Searching over strain along [001] under uniaxial stress for a target minimum direct gap in Ba2AgSbO6 (I4/m)

I looked for the strain along [001] under uniaxial stress at which Ba2AgSbO6 (I4/m) has a minimum direct gap of 0.954 eV, allowing 0.006 eV either way, and used AM05 in VASP for every run. The structures used here had already been relaxed with HSE06. Runs can be done at -2.4, -1.2, 0, +1.2 and +2.4 % and at no other setting.

The search began at 0 %, with a result of 1.000 eV.
The result lies above the target, but one run says nothing about the direction, so I added a run at -1.2 %. That gave 0.957 eV.
Since this lies within the tolerance, no further runs were needed. The search took two runs in total.